Finding the biaxial strain in the (0001) plane that gives ZnSiSbAs (R3m) a chosen strain normal to the plane

For ZnSiSbAs (R3m), what biaxial strain in the (0001) plane gives a strain normal to the plane of 0.9 % within 0.1 %? Calculations with SevenNet-l3i5, done in SevenNet 0.13.0, will tell us. The available settings are -1, -0.5, +0.5 and +1 %. Any answer therefore has to be one of these values.

We begin at +1 % and obtain -0.8 %. The result so far is too low. Since a crystal that is stretched in a plane usually gets thinner across it, the next setting should lie on the side that corrects this, so we ran +0.5 %, which gave -0.4 %. A straight line through the last two runs reaches the target at about -1.12 %. The nearest available setting is -1 %, which gives 0.9 %. This result meets the target within the tolerance, so we stopped the search at this point.